# Matching a set band gap among crystals of four elements

Among 10 crystals of four elements, one with a band gap of 1.81 eV, within 0.10 eV, is sought. Each candidate gets its own PBEsol calculation in GPAW 26.7.0. These calculations use structures previously relaxed with PBE.

For guidance, the known mean atomic mass of all candidates:

| candidate | structure | mean atomic mass (u) |
|---|---|---|
| Si2GeSnO8 | R3m | 31 |
| YAlIn2N4 | I-4m2 | 50 |
| Li2NbCo3O8 | R-3m | 29 |
| Hf2Ta2NbC5 | Imm2 | 87 |
| Sr3CaPtO6 | R-3c | 54 |
| HfTa2W4N7 | C2/m | 98 |
| CaZrAl2O6 | R32 | 28 |
| BaNb2V2O11 | R-3m | 38 |
| TiSnPb2O6 | P4/mmm | 68 |
| Si2GeSnO8 | Pmmm | 31 |

Guide for the choice: in earlier results for crystals of four elements, mean atomic mass and band gap mostly move in opposite directions, a higher mean atomic mass with a smaller band gap. The first candidate is CaZrAl2O6. Its band gap comes out as 3.63 eV. The value lies above the target. A higher mean atomic mass is called for, and Sr3CaPtO6, at 54 u, gives 2.25 eV. A linear estimate from the last two results points to a mean atomic mass near 62 u. The closest remaining candidate is TiSnPb2O6, at 68 u, which gives 1.82 eV. That matches the target of 1.81 eV within the tolerance. Search done after three runs.